**HfGe3Pb5C3 (P3m1): finding the pressure that gives the wanted lattice parameter a**

This report tracks a search: we vary the pressure for HfGe3Pb5C3 (P3m1) until its lattice parameter a reaches 3.5495 Å within 0.0090 Å, calculating with PBEsol in VASP 6.6.1. We restrict the search to 0, 2, 4 and 8 GPa, since the setup allows runs at these settings only.

We begin with a run at 2 GPa, which gives 3.5232 Å. The result so far is too low. Since pressure usually shortens the lattice parameters, the search moves to 0 GPa, which gives 3.5689 Å. The results for the neighbouring settings 0 GPa and 2 GPa straddle 3.5495 Å, and neither is close enough. The search settles on 0 GPa, the closer of the two, with 3.5689 Å. A linear fit between them reaches the target at about 0.8 GPa.